**Mean nearest-neighbour distance among crystals that contain silver**

We looked for a crystal among 10 crystals that contain silver whose mean nearest-neighbour distance is 2.08 Å, with a tolerance of 0.03 Å. Each candidate was calculated in turn with HSE06 in VASP 6.6.1.

Here is the mean atomic mass of each candidate, which is known before the search starts.

| candidate | structure | mean atomic mass (u) |
|---|---|---|
| ZnCuAgSnSe4 | C2 | 84 |
| ZnAg2SiTe4 | I-4 | 102 |
| InAgO2 | R-3m | 64 |
| Al2Ag2SO3 | C2 | 44 |
| AgNbO3 | P4mm | 50 |
| In2Ag2Te3Se | C2 | 113 |
| MgAg2SiTe4 | I-4 | 97 |
| GaAgHg2Te4 | I-4 | 136 |
| Ag2GeS3 | Cmc2_1 | 64 |
| Zn2AlAgS4 | I-42m | 49 |

Previous results for crystals that contain silver suggest that the mean atomic mass and the mean nearest-neighbour distance tend to rise together: a higher mean atomic mass mostly means a larger mean nearest-neighbour distance. We let this guide our choice. First we calculated ZnCuAgSnSe4: 2.49 Å. This is too high, so next we tried a crystal with a lower mean atomic mass: Al2Ag2SO3, whose mean atomic mass is 44 u. It gives 1.99 Å. A linear estimate based on the last two results gives a mean atomic mass of about 51 u. Of the remaining crystals, AgNbO3 is closest at 50 u, and its result is 2.06 Å. That is close enough, so this is the one.